Among 10 sheets that contain hafnium, one with an effective electron mass of 0.325 mₑ, within 0.010 mₑ, is to be found. Candidates are calculated one by one with PBE+D3(BJ) in GPAW.

From earlier calculations we already know the band gap of every candidate. These values are collected in the following table.

| candidate | form | band gap (eV) |
|---|---|---|
| ZrHf3S8 | 2 layers | 1.075 |
| ZrHf3Se3S5 | 2 layers | 0.564 |
| Hf2SeS3 | single layer | 0.834 |
| ZrHfO4 | single layer | 4.458 |
| HfSn2S6 | single layer | 1.028 |
| Hf2TiS6 | single layer | 0.576 |
| HfSe2 | 4 layers | 0.343 |
| ZrHf3Se7S | 2 layers | 0.400 |
| HfPtSe3S | 4 layers | 0.318 |
| HfS3 | single layer | 1.052 |

Among sheets that contain hafnium, a larger band gap mostly goes with a larger effective electron mass, according to earlier results. This helps us choose the next candidate. Starting with ZrHf3Se3S5, we find an effective electron mass of 0.353 mₑ. Too high. We therefore choose ZrHf3Se7S, whose band gap is smaller (0.400 eV), and find 0.330 mₑ. Since this crystal meets the target, the search is finished after two runs.